**Mean nearest-neighbour distance across crystals that contain indium and the search for a target value**

We want to find, among 14 crystals that contain indium, one with a mean nearest-neighbour distance of 2.6519 Å, give or take 0.0300 Å. I calculate the mean nearest-neighbour distance with LAK in VASP for one candidate after the other. Below, each candidate is listed with its mean atomic mass, which was known beforehand.

| candidate | structure | mean atomic mass (u) |
|---|---|---|
| LuScIn2N4 | Cm | 63 |
| Ga2In3As5 | I-4m2 | 86 |
| Ga3In2As5 | Imm2 | 81 |
| AlInO3 | cubic perovskite | 38 |
| Al3InAs2P2 | Pm | 51 |
| In3As2P | I-4m2 | 88 |
| GaIn3N4 | R-3m | 59 |
| AlGaIn4As6 | Cm | 84 |
| TiInNi2 | Heusler | 70 |
| TaInO4 | P2/c | 60 |
| In3BN4 | R-3m | 51 |
| AlIn3N4 | P3m1 | 53 |
| InHO2 | Pa-3 | 37 |
| In5Sb3P2 | I-4m2 | 100 |

Among crystals that contain indium, a higher mean atomic mass has mostly gone with a larger mean nearest-neighbour distance in earlier results. That helped decide which candidate to try. The first calculation, for LuScIn2N4, gave 2.3118 Å. Since the result is below the target, I moved to a higher mean atomic mass and took Ga3In2As5 (81 u), which gave 2.5280 Å. From the two latest results, a straight line suggests a mean atomic mass of roughly 91 u. Among the remaining candidates, In3As2P is closest with 88 u. Its result was 2.6462 Å. That matches the target of 2.6519 Å within the tolerance, so this is the crystal I was looking for. It took three runs to find it.